We want to know the pressure at which H4C9N2O (C2/m) has a lattice parameter c of 3.61 Å, to within 0.01 Å. The runs below were done with r2SCAN+D3(BJ) in the unnamed plane-wave code. Results can be looked up for the settings 0, 0.5, 1, 1.5 and 2 GPa, but not for any intermediate setting.

The search begins with a run at 0 GPa. The result is 3.72 Å. At this point the result is too high. It is known that pressure usually shortens the lattice parameters. The search therefore continues with 0.5 GPa, and the value becomes 3.66 Å. A straight line through the two latest points meets the target at roughly 0.92 GPa, so the next run is at the nearest available setting, 1 GPa. It yields 3.61 Å. That is close enough to the target of 3.61 Å, and the search ends after three runs.